Finding the biaxial strain in the (010) plane that gives Cu4P2O9 (P-1) a target volume per atom

We look for the biaxial strain in the (010) plane at which Cu4P2O9 (P-1) has a volume per atom of 11.87 Å³, within 0.03 Å³, using PBE calculations in the unnamed plane-wave code. Calculations are available only at the following settings: -1.6, -0.8, 0, +0.8 and +1.6 %.

Starting at 0 %, the run gives 12.16 Å³. So far the result is too high. It is known that stretching a crystal usually gives it more volume. The search therefore continues with -0.8 % and obtains 12.02 Å³. From the last two runs, a linear estimate gives about -1.66 %. The closest available setting, -1.6 %, yields 11.88 Å³. Here the result meets the tolerance, and the search ends.

All runs from this section are collected in the following table in the order they were carried out.

```
strain (%)  volume per atom (Å³)
0                          12.16
-0.8                       12.02
-1.6                       11.88
```